### A target density among crystals that contain antimony

We're looking among 11 crystals that contain antimony for one with a density of 7.78 g/cm³, give or take 0.20 g/cm³. Each candidate is calculated with PBEsol in VASP 6.6.1, one after the other.

The table gives the mean atomic mass for each candidate, which we have already.

| candidate | mean atomic mass (u) |
|---|---|
| Be2BiSb2 (Immm) | 94 |
| LaSb2 (Cmce) | 127 |
| Ga8Sb3As5 (R3m) | 81 |
| ReSb (zinc blende) | 154 |
| In2Sb (P6_3/mmc) | 117 |
| Pd2BiSb (P-6m2) | 136 |
| B2BiSb3 (Immm) | 99 |
| GaSb (rock salt) | 96 |
| Cu3SbS4 (I-42m) | 55 |
| PbSb (rock salt) | 164 |
| Ga2SbAs (Ima2) | 84 |

Among crystals that contain antimony, a higher mean atomic mass has mostly gone with a higher density in earlier results, so we can use the mean atomic mass as a guide. We start with Pd2BiSb, and its density comes out at 10.66 g/cm³. Too high. We go to a lower mean atomic mass and take Ga2SbAs, whose mean atomic mass is 84 u. That gives 5.45 g/cm³. Fitting a straight line through the last two results gives a mean atomic mass near 107 u. We pick B2BiSb3, at 99 u, the nearest one left, and get 7.82 g/cm³. That is within the tolerance, so this crystal is the one we were looking for, found after three runs.